We sought the pressure at which the lattice parameter a of Sr2HfTiO6 (P4/mmm) reaches 3.9759 Å, within 0.0040 Å, using PBEsol calculations in VASP. Only the settings 0, 3, 6 and 12 GPa are accessible in the present set of runs.

At 0 GPa, the initial calculation yields 4.0151 Å. At this stage the result was too high. It is known that pressure usually shortens the lattice parameters, so 6 GPa was chosen next, giving 3.9731 Å.

This lies within the tolerance, and the search for 3.9759 Å ended after two runs. Between the runs, interpolation places 3.9759 Å at about 5.60 GPa.